The question for YScV2O8 (I-4) is this: at which biaxial strain in the (001) plane does its density come to 4.667 g/cm³, within 0.007 g/cm³? Calculations with PBEsol in the unnamed plane-wave code will tell us. In answering this, we are restricted to the settings at which a run can be made, namely -1.5, -0.75, 0, +0.75 and +1.5 %.

Starting at 0 %, we obtain 4.598 g/cm³.

To correct a value that is too low, we use the fact that stretching a crystal usually lowers its density. It points to -1.5 % as the next setting, for which we find 4.668 g/cm³.

That falls within the tolerance, so no further runs are needed, and the search is complete after two runs.